The task is to find which of 11 films that contain selenium has an electron affinity of 4.753 eV, within 0.090 eV. The electron affinity is calculated for one candidate at a time with PBE+D3(BJ) in GPAW 26.7.0. The structures used here are those obtained from a relaxation with PBE.

The candidates and their band gap, as obtained in earlier calculations, are as follows.

```json
[
  {"candidate": "Cd3TeSeS(11-20)", "crystal structure": "P3m1", "film": "4.4 Å", "band gap (eV)": 2.178},
  {"candidate": "Cd3SeS2(11-20)", "crystal structure": "P3m1", "film": "8.5 Å", "band gap (eV)": 1.530},
  {"candidate": "HgSe(110)", "crystal structure": "zinc blende", "film": "8.9 Å", "band gap (eV)": 0.629},
  {"candidate": "Ge3SeO5(001)", "crystal structure": "–", "film": "11 Å, Se at the surface", "band gap (eV)": 1.247},
  {"candidate": "InCuSe2(110)", "crystal structure": "I-42d", "film": "6.2 Å", "band gap (eV)": 0.888},
  {"candidate": "Be3Se2O(11-20)", "crystal structure": "–", "film": "11 Å, O at the surface", "band gap (eV)": 3.167},
  {"candidate": "BiSbSe3(100)", "crystal structure": "Pnma", "film": "17.4 Å", "band gap (eV)": 0.952},
  {"candidate": "In2SeS(100)", "crystal structure": "Pmn2_1", "film": "8.2 Å", "band gap (eV)": 1.307},
  {"candidate": "Be3Se2S(11-20)", "crystal structure": "–", "film": "11 Å, S at the surface", "band gap (eV)": 3.127},
  {"candidate": "SnSe2(110)", "crystal structure": "I-42d", "film": "22.3 Å", "band gap (eV)": 1.067},
  {"candidate": "BeSe(11-20)", "crystal structure": "–", "film": "11 Å, Se at the surface", "band gap (eV)": 3.126}
]
```

Previous results for films that contain selenium point to an opposing tendency, namely that a larger band gap mostly accompanies a smaller electron affinity. This informs the choice. The search began with In2SeS(100). Its electron affinity came out as 4.394 eV. As the value is too low, the search moved to a smaller band gap, choosing InCuSe2(110) (0.888 eV). The calculation gave 4.074 eV. The result for InCuSe2(110) moved away from the target, contrary to the rule of thumb. The band gap is evidently not the sole factor. The search continues. As the value is too low, the search moved to a smaller band gap, choosing HgSe(110) (0.629 eV). The calculation gave 4.749 eV. The result matches the target of 4.753 eV, so this is the crystal that was looked for. The search took three runs.